## Finding a target Debye temperature among crystals of space group Cmmm

We search among 13 crystals of space group Cmmm for one with a Debye temperature of 702.6 K within 10.0 K, computing one candidate after the other with MACE-MPA-0 in MACE.

We start from the known mean atomic mass of all candidates:

```
candidate,mean atomic mass (u)
Ti2NbN3,38
ZnFe5,57
CoNi2Cu,60
LaCo3Ni2,72
ZrHfNi8As4,74
Co3Rh,70
NbOsO4,58
MgBi2O6,60
LuTaO4,70
AgRu3,103
Ni5Si3,47
ZrHfCo4Ge4,80
HfSiGe2O8,40
```

To choose candidates, we use a trend from earlier results: among crystals of space group Cmmm, a higher mean atomic mass mostly comes with a lower Debye temperature. The first candidate is LaCo3Ni2, and its Debye temperature comes out as 322.3 K. Since the value is too low, we choose HfSiGe2O8, with a lower mean atomic mass of 40 u, and obtain 690.1 K. Fitting a straight line to the last two results places the target at a mean atomic mass of about 39 u. Ti2NbN3, at 38 u, is the closest of those left, and its result is 700.7 K. With this the target 702.6 K is reached, and this crystal is our answer. The search uses three runs.